**Matching of a target bulk modulus within a set of crystals of space group P-4m2**

Among 11 crystals of space group P-4m2, the one with a bulk modulus of 55.5 GPa, within 1.0 GPa, is sought. The bulk modulus is calculated for one candidate at a time with r2SCAN in GPAW. For each candidate, the volume per atom has been obtained in earlier calculations. These values are collected in the table below.

```
candidate	volume per atom (Å³)
GaInAs2	25.552
Al3CuAs2Se2	22.330
GaAgTe2	30.528
Al3CuAs2S2	20.629
GaAlSb2	29.101
LiGa3As2Se2	23.140
ZnCuS2	18.404
Si2GeSn	24.219
SiGe3	22.143
Al3CuAs2Te2	25.068
Zn3HgSe4	24.233
```

Candidates were chosen with reference to earlier results for crystals of space group P-4m2, which show that a larger volume per atom mostly goes with a lower bulk modulus.

1. A first calculation is performed for Zn3HgSe4 and yields a bulk modulus of 61.3 GPa.
2. With the result above the target, GaInAs2 is selected next for its larger volume per atom of 25.552 Å³. This yields 65.5 GPa.
3. For GaInAs2, the deviation from the target increased rather than decreased, indicating that the volume per atom does not fully account for the result. The search proceeds nonetheless. Since the value is too high, the search moves to a larger volume per atom. For GaAlSb2, with 29.101 Å³, 55.2 GPa is obtained.

This is within the tolerance of the target, 55.5 GPa, and this crystal is therefore identified as the one sought. The search ended after three runs.